Using VASP with PBEsol, a series of runs for Al2O3 (R-3c) was made to locate the share of Al replaced by Ga that gives a longitudinal speed of sound of 9.006 km/s to within 0.200 km/s. Runs are restricted to 0, 25, 50, 75 and 100 %.

At 0 %, the initial value is 10.666 km/s. Here the opening run sat at a limit of the range and came out too high. The search therefore turns to the remaining side, where 50 % gives 8.642 km/s.

Somewhere between 0 % and 50 % the target must be reached, and a run at 25 % gives 9.502 km/s. The settings 25 % and 50 % are neighbours among those available, and the target of 9.006 km/s lies between their results. Neither result is within the tolerance, however. The closer of the two is 50 %, with 8.642 km/s, and a straight line between the two results reaches 9.006 km/s at about 39 %.